Using r2SCAN in VASP, we calculate the formation energy of 12 crystals that contain selenium one by one until a value of −0.2102 eV/atom, within 0.0500 eV/atom, is found.

The table below lists the known mean atomic mass of every candidate.

| candidate | mean atomic mass (u) |
|---|---|
| Na3BSe3 (C2/c) | 45.2 |
| Ba2AuSbSe4 (Pmmm) | 113.7 |
| In2CdSe2S2 (C2) | 80.6 |
| Hg7Te5Se2 (R3m) | 157.1 |
| Hg2TeSe (I-42d) | 151.9 |
| Mg5Se2S3 (Cm) | 37.6 |
| Hg4TeSe3 (Cmmm) | 145.9 |
| CoNiSeS (P3m1) | 57.2 |
| PdBiSe (P2_13) | 131.5 |
| Mg5TeSe3S (Imm2) | 51.8 |
| Ag6AsPSe8 (Pm) | 86.6 |
| Cd2PbTe2Se (Imm2) | 127.7 |

Earlier results for crystals that contain selenium show a tendency for the formation energy to be higher when the mean atomic mass is higher. This is used to guide the selection. A first calculation for Na3BSe3 yields −0.9724 eV/atom. The value falls short of the target, so we turn to a higher mean atomic mass and calculate Cd2PbTe2Se (127.7 u), which yields −0.4970 eV/atom. With the result below the target, we continue with Hg2TeSe, whose mean atomic mass is higher at 151.9 u. It gives −0.2128 eV/atom. This value agrees with the target of −0.2102 eV/atom within the tolerance, so this crystal is the one looked for.